At what share of Ti replaced by Si does the volume per atom of TiO2 (P4_2/mnm) reach 9.767 Å³, to within 0.100 Å³? We answer this with MACE-MPA-0+D3(BJ) calculations in MACE. Calculations are available only at 0, 25, 50, 75 and 100 %, so the answer has to be one of these settings.

At 75 %, the starting point, the result is 8.536 Å³. Too low so far. Since one run alone does not show which way to go, a second one follows at 50 %, yielding 9.150 Å³. A linear estimate based on the last two results gives about 25 %. The closest setting available is 25 %, and there the result is 9.759 Å³. This is within the tolerance, so the search ends here.

Here, in the order they were made, are all the runs discussed above.

```
share replaced (%)  volume per atom (Å³)
75                                 8.536
50                                 9.150
25                                 9.759
```